Finding a crystal with a given maximum zone-centre phonon frequency without LO shift among crystals of space group Cm

Which crystal has a maximum zone-centre phonon frequency without LO shift of 733 cm⁻¹, within 20 cm⁻¹? There are 15 crystals of space group Cm to choose from. We calculate the maximum zone-centre phonon frequency without LO shift for one at a time, with MACE-MPA-0 in MACE. Each candidate's volume per atom is known from earlier calculations and is shown in the table.

<table>
<tr><th>candidate</th><th>volume per atom (Å³)</th></tr>
<tr><td>Ga5BP3N3</td><td>14.49</td></tr>
<tr><td>SiGe2PbTe5</td><td>31.27</td></tr>
<tr><td>CdCu2SiSeS3</td><td>20.51</td></tr>
<tr><td>AlIn4As2P3</td><td>26.42</td></tr>
<tr><td>AlGaB2N4</td><td>8.40</td></tr>
<tr><td>GaIn3P4</td><td>25.23</td></tr>
<tr><td>HfSnS4</td><td>25.74</td></tr>
<tr><td>ZrHf2Ti3N6</td><td>10.89</td></tr>
<tr><td>Y2GeSnO7</td><td>15.36</td></tr>
<tr><td>Mg2InAgSe4</td><td>28.09</td></tr>
<tr><td>LuScAlGaO6</td><td>11.41</td></tr>
<tr><td>HfNbSiGeO8</td><td>11.89</td></tr>
<tr><td>Pt8Si7Ge</td><td>15.38</td></tr>
<tr><td>Al4GaSb5</td><td>29.89</td></tr>
<tr><td>TiTaNb5N7</td><td>10.80</td></tr>
</table>

To choose, we look at earlier results for crystals of space group Cm. There, a lower maximum zone-centre phonon frequency without LO shift mostly goes with a larger volume per atom.

The search begins with Mg2InAgSe4, which gives 275 cm⁻¹. The value falls short of the target. Next is HfNbSiGeO8, with a smaller volume per atom, namely 11.89 Å³. The calculation gives 721 cm⁻¹. This is the crystal sought. We found it after two runs.